# Search over strain along [11-20] under uniaxial stress for a chosen mean nearest-neighbour distance of Zr7C3N4 (R-3m)

r2SCAN calculations in VASP are used to find the strain along [11-20] under uniaxial stress at which Zr7C3N4 (R-3m) has a mean nearest-neighbour distance of 2.2904 Å, to within 0.0006 Å. Only the settings -1.5, -1, -0.5 and 0 % are open for runs.

Initial setting 0 % gives 2.2976 Å. The last result is too high, and stretching a crystal usually moves its atoms apart. The next run therefore uses -1 % and gives 2.2902 Å.

That is near enough to 2.2904 Å, so the search ends after two runs. Between the runs, an interpolation puts exactly 2.2904 Å at about -0.973 %.